Among 15 crystals of space group P-3m1, one with a band gap of 2.079 eV, within 0.080 eV, is sought. Each candidate gets a separate r2SCAN calculation in VASP. Before these calculations, all structures had been relaxed with PBE+D3(BJ).

Known mean atomic masses of the candidates:

| candidate | mean atomic mass (u) |
|---|---|
| Zr2Te3Se | 107.37 |
| PbBi4Te7 | 161.36 |
| Ta4MoS8 | 82.79 |
| ZnH2O2 | 19.88 |
| MgAl2SiO6 | 20.23 |
| Al2InN3 | 35.13 |
| Ta2ZnS4 | 79.36 |
| Ga2S3 | 47.13 |
| ZrRe2O8 | 53.79 |
| Hf3Se2S4 | 91.29 |
| YAl2N3 | 30.82 |
| GaInS2 | 62.17 |
| Ge3Se2S4 | 56.01 |
| ReWS4 | 83.05 |
| VSnS4 | 49.65 |

Within crystals of space group P-3m1, earlier results indicate that the band gap is mostly smaller where the mean atomic mass is higher. This guides which candidate comes next. First calculated is Ta2ZnS4: 0.000 eV. Too low, so the search moves to a lower mean atomic mass and takes ZnH2O2 (19.88 u), which yields 3.026 eV. The last two results, joined by a straight line, place the target at a mean atomic mass of about 38.49 u. Al2InN3, at 35.13 u, is nearest and gives 1.887 eV. Drawing a straight line through the two latest points gives a mean atomic mass near 32.56 u, so YAl2N3 (30.82 u) is next. It gives 1.835 eV. The result for YAl2N3 moved away from the target, against the rule of thumb, so the mean atomic mass is not all that counts. The search goes on. Since the result lies below the target, MgAl2SiO6 comes next, with a lower mean atomic mass of 20.23 u. Its value is 2.071 eV. This crystal fits the target, and no further candidates are needed.